The aim of this search is to find which of 11 crystals that contain arsenic has a band gap of 1.372 eV, within 0.060 eV. The band gap is calculated for one candidate at a time with EV93 in VASP. The structures used here were relaxed beforehand with r2SCAN. Each candidate's mean atomic mass, known beforehand, is given in the following table.

```
candidate,structure,mean atomic mass (u)
Ca8Bi3AsO2,Amm2,75.32
Ca8BiAs3O2,Amm2,56.17
BaBe2As2,I4/mmm,61.04
MgSiAs2,I-42d,50.56
Ca4As2O,I4/mmm,46.59
FeAsSe,P2_1/c,69.91
PtAs,NiAs type,135.00
In7Sb2As5,R3m,101.56
Ga7Sb2As5,R3m,79.01
Ca4BiAsO,Cmcm,65.74
AsNO,Cc,34.98
```

Among crystals that contain arsenic, earlier results indicate that a higher mean atomic mass mostly goes with a smaller band gap. The selection of candidates is guided accordingly.

1. The search started from Ca8Bi3AsO2, for which the calculated band gap is 1.064 eV.
2. Since the value falls short of the target, the next candidate was chosen with a lower mean atomic mass. This is Ca4BiAsO, at 65.74 u, and the result was 1.105 eV.
3. Because the result is too low, a candidate with a lower mean atomic mass followed, namely Ca8BiAs3O2 with 56.17 u. The calculated value is 1.321 eV.

This crystal is therefore the one sought, and the search is concluded after three runs.